### Finding the right shear strain between [001] and [100] for a chosen mean nearest-neighbour distance in Cu3Ge (Pmmn)

At what shear strain between [001] and [100] does the mean nearest-neighbour distance of Cu3Ge (Pmmn) reach 2.604 Å, to within 0.001 Å? Calculations with PBE in SIESTA 5.4.2 answer the question. Only certain settings are open to the calculations here, namely 0, +1.2, +2.4 and +3.6 %.

Starting at 0 %, we obtain 2.610 Å. The search began at an extreme setting, and the result came out too high. That leaves settings on one side only. Trying +2.4 % next gives 2.593 Å. The linear estimate from the two latest runs is about +0.8 %. Running at +1.2 %, the nearest possible setting, gives 2.604 Å. Close enough to the target of 2.604 Å, that result ends the search.